Volume per atom of ZrHf2TiO8 (P-42m) as a function of biaxial strain in the (001) plane

Using PBEsol in the unnamed code, runs at several settings of the biaxial strain in the (001) plane are made until the volume per atom of ZrHf2TiO8 (P-42m) lies within 0.02 Å³ of 10.57 Å³. Calculations are available only at -1.5, -0.75, 0, +0.75 and +1.5 %.

The first run, at 0 %, gives 10.66 Å³. It is known that stretching a crystal usually gives it more volume. With the value so far too high, the search moves to −0.75 %, which yields 10.56 Å³. The result lies within the tolerance, so the search stops here.